Which of 12 crystals of space group F-43m has a density of 2.365 g/cm³, within 0.200 g/cm³? Calculations with PBE in the unnamed code answer this, one candidate at a time. The table below lists the mean atomic mass, already known, for each of the candidates.

| candidate | mean atomic mass (u) |
|---|---|
| Ca3C5 | 22.54 |
| Na4BI | 38.28 |
| RbGaAsO4 | 42.02 |
| La4HfO | 125.02 |
| MgZnO4 | 25.61 |
| Ge4P | 64.30 |
| SnAs2 | 89.52 |
| TaSi3 | 66.30 |
| SbS5 | 47.01 |
| TaSiH4 | 35.51 |
| Mo5Si | 84.64 |
| ZnBe4Te | 38.17 |

In earlier results for crystals of space group F-43m, the mean atomic mass and the density have mostly risen together, so that a higher mean atomic mass points to a higher density. This serves as a guide for the search. We begin with TaSi3, for which the calculation gives 6.029 g/cm³. Being too high, this points towards a lower mean atomic mass. The candidate Ca3C5, with a mean atomic mass of 22.54 u, gives 1.902 g/cm³. Taking the last two results as lying on a straight line, one expects the target near a mean atomic mass of 27.45 u. We therefore calculate MgZnO4, whose mean atomic mass of 25.61 u is the closest left, and obtain 2.472 g/cm³. This meets the target 2.365 g/cm³ within the tolerance, and the search among the crystals concludes after three runs.